Selecting one of the crystals that contain zinc by its band gap

The question is which of 13 crystals that contain zinc has a band gap of 3.626 eV, within 0.100 eV. I calculate the band gap with PBE in GPAW 26.7.0, one candidate at a time. The crystal structures were relaxed beforehand with PBEsol.

The mean atomic mass of each candidate is known in advance, as listed here.

| candidate | mean atomic mass (u) |
|---|---|
| MgZn2S3 (Imm2) | 41.87 |
| MgZnAl3GaO8 (R3m) | 26.31 |
| Zn2Al3InSe8 (C2) | 68.45 |
| VZn2Au (P4/mmm) | 94.67 |
| ScZn2Al3O8 (R-3m) | 27.48 |
| Zn2CdS3 (P3m1) | 56.56 |
| ZnHgPbS3 (P3m1) | 94.89 |
| Zn3PbTe2Se2 (Cm) | 102.06 |
| ZnAl3Ni4 (P4/mmm) | 47.64 |
| MgSc4ZnO8 (F-43m) | 28.39 |
| ZnHgS2 (Pmn2_1) | 82.52 |
| ZnBeSe2 (R3m) | 58.08 |
| MgZnSn2Se4 (Pm) | 80.37 |

Earlier results for crystals that contain zinc show that those with a higher mean atomic mass mostly have a smaller band gap. This relation guides the choice among the candidates.

1. For ZnHgPbS3, the first candidate, I get 0.804 eV.
2. Below the target, so next comes ZnAl3Ni4, whose mean atomic mass is lower at 47.64 u. It gives 0.000 eV.
3. The result for ZnAl3Ni4 moved away from the target, against the rule of thumb, so mean atomic mass is not the only factor. I continue the search. Since the result is below the target, I picked a crystal with a lower mean atomic mass: MgZnAl3GaO8, at 26.31 u. It gives 3.991 eV.
4. A straight line through the last two results puts the target at a mean atomic mass of about 28.26 u. Of the remaining candidates, MgSc4ZnO8 comes nearest (28.39 u), and it gives 3.656 eV.

That is within tolerance of the target, so this is the crystal the search was for.